Picking one of the crystals of three elements by its minimum direct gap

The goal is a minimum direct gap of 2.77 eV, within 0.09 eV, among 10 crystals of three elements. The candidates are calculated one by one with r2SCAN in the unnamed plane-wave code.

The table below collects the formation energy for every candidate, taken from earlier calculations.

```
candidate	structure	formation energy (eV/atom)
GaB4As5	Cm	-0.07
Li5AgTe3	P-62m	-0.78
SrZnO2	Pnma	-2.32
MgCdSe2	I-42d	-1.11
MgCdO2	P3m1	-1.97
HfTiO4	I4_1md	-3.52
YVO4	I4_1/amd	-3.30
Al3In2N5	R-3m	-0.69
Ca2SF2	P-3m1	-3.50
GaB2As3	P3m1	-0.03
```

To pick candidates, we rely on what earlier results for crystals of three elements show: those with a higher formation energy mostly have a smaller minimum direct gap.

The first candidate is YVO4, and its minimum direct gap comes out as 3.34 eV.

That is too high, so a crystal with a higher formation energy is next: SrZnO2, whose formation energy is −2.32 eV/atom. It gives 2.78 eV.

Since the result agrees with the target value, 2.77 eV, within the tolerance, this is the crystal we wanted.